The aim is to find the strain along [001] under uniaxial stress at which Mg2SiSnN4 (I-4) has a uniaxial stress of -1.93 GPa, within 0.20 GPa. Method: MACE-MPA-0 in MACE 0.3.16. The search is limited to -2, -1, +1 and +2 %, as runs at other settings are not possible.

A run at +2 % yields 2.15 GPa. The value so far is too high. Since more stretching needs more tensile stress, the next setting is +1 %. It gives 1.07 GPa. By a straight line through the last two points, the target lies at about -1.8 %. -2 % is the nearest setting and gives -1.86 GPa. The result lies within the tolerance, so no further run is needed.